Which of these 10 crystals that contain tin has an elastic constant C12 of 38 GPa, within 2 GPa? The elastic constant C12 is calculated with vdW-DF-C09 in SIESTA 5.4.2, one candidate at a time.

Here is the mean nearest-neighbour distance for each candidate, taken from earlier calculations.

| candidate | structure | mean nearest-neighbour distance (Å) |
|---|---|---|
| SnS2 | CdI2 type | 2.6050 |
| MoSnS4 | P-6m2 | 2.5183 |
| ReSnS4 | P-6m2 | 2.5053 |
| SrInSn | P6_3/mmc | 3.0685 |
| SiSn | zinc blende | 2.6183 |
| MgSnN2 | P3m1 | 2.0680 |
| ZrSnSe4 | P-3m1 | 2.7179 |
| AgSn | CsCl type | 3.0396 |
| NbSn3S8 | P-3m1 | 2.5394 |
| Li2ZnSnS4 | I-42m | 2.3788 |

Earlier results for crystals that contain tin show that those with a larger mean nearest-neighbour distance mostly have a lower elastic constant C12. This helps decide which candidate to try next.

1. The first candidate is ZrSnSe4, with an elastic constant C12 of 29 GPa.
2. Since that is too low, we pick SiSn, whose mean nearest-neighbour distance is smaller at 2.6183 Å. Its result is 39 GPa.

This crystal is the one we were after, and the search ends.